For SiGeO4 (P2_12_12), the density should reach 5.29 g/cm³, give or take 0.01 g/cm³. The setting varied is the pressure, and each run uses rigid-ion Morse in LAMMPS 22 Jul 2025. Runs are available only at the following settings: 0, 2, 4 and 8 GPa.

A first run at 0 GPa yields 5.15 g/cm³.

At this point the value is too low. We know that pressure raises the density. Following that, the next choice is 2 GPa, and the result is 5.19 g/cm³.

Drawing a straight line through the last two results puts the target near 7.0 GPa. The closest setting on offer is 8 GPa, and it gives 5.29 g/cm³.

This meets the target: 8 GPa, with 5.29 g/cm³.